The target was a density of 5.24 g/cm³, within 0.20 g/cm³, and the candidates were 13 crystals that contain sulfur. I calculated them one at a time with r2SCAN+rVV10 in the unnamed plane-wave code. Each candidate's mean atomic mass was known in advance and is given here.

| candidate | structure | mean atomic mass (u) |
|---|---|---|
| Pb3SO6 | Cmcm | 75.0 |
| Ga2Te2S | Cc | 85.3 |
| V2TeSe2S | P3m1 | 69.9 |
| Rb4Ni3Pd3S8 | C2 | 60.8 |
| Li2Pd3SO8 | R-3m | 35.2 |
| TiMoS4 | C2/m | 45.3 |
| Sc2GeTe2S2 | Imm2 | 68.8 |
| Pt2SeS | P-6m2 | 125.3 |
| Sb2TeS2 | R-3m | 87.0 |
| ZnHg2SeS2 | P3m1 | 101.6 |
| GeSb2S4 | I-4m2 | 63.5 |
| W4Te5S3 | Cm | 122.5 |
| GeS2 | P6_222 | 45.6 |

Among crystals that contain sulfur, earlier results showed mean atomic mass and density mostly rising together: a higher mean atomic mass usually meant a higher density. This guided the choice.

My first pick was W4Te5S3, with a result of 8.85 g/cm³. That was too high, so I took a crystal with a lower mean atomic mass next: Ga2Te2S, with a mean atomic mass of 85.3 u. It gave 4.94 g/cm³. A linear estimate from the previous two results put the target at a mean atomic mass near 88.2 u. Next was Sb2TeS2, whose mean atomic mass of 87.0 u was the closest left, and it came out at 5.36 g/cm³. That was within the tolerance of the target, so this crystal was the one I was looking for.